Which of 12 crystals of space group R-3 has a band gap of 1.41 eV, within 0.20 eV? This is found by calculations with WC in SIESTA, one candidate at a time.

Earlier work provides formation energy for each candidate, as listed in the following table.

```
candidate	formation energy (eV/atom)
CaLa2MnO6	-3.066
ZnGeH6	0.260
AlInO3	-2.427
TiZnO3	-2.588
ScInO3	-2.675
ScAlO3	-3.406
Na2TaNbO6	-2.726
AlInSe3	-0.699
BaZrB2O6	-3.051
HfZnO3	-2.756
AlCuC2O6	-1.683
ZnSnF6	-2.420
```

Earlier results are available for crystals of space group R-3. They show that those with a higher formation energy mostly have a smaller band gap, and the candidates are chosen accordingly.

For Na2TaNbO6, taken first, a band gap of 2.16 eV is found. This is too high. So a crystal with a higher formation energy is taken next: ZnSnF6, with −2.420 eV/atom. It gives 3.70 eV. The result for ZnSnF6 moved away from the target. This goes against the rule of thumb. So the formation energy is not all that counts. The search is continued. To bring the result down, we take a crystal with a higher formation energy, namely AlInSe3 at −0.699 eV/atom. Its result is 0.00 eV. The target is placed at a formation energy of about −1.355 eV/atom by a straight line. The nearest candidate left is AlCuC2O6, with −1.683 eV/atom. It gives 1.29 eV. The target of 1.41 eV is met by this crystal. The search stops here.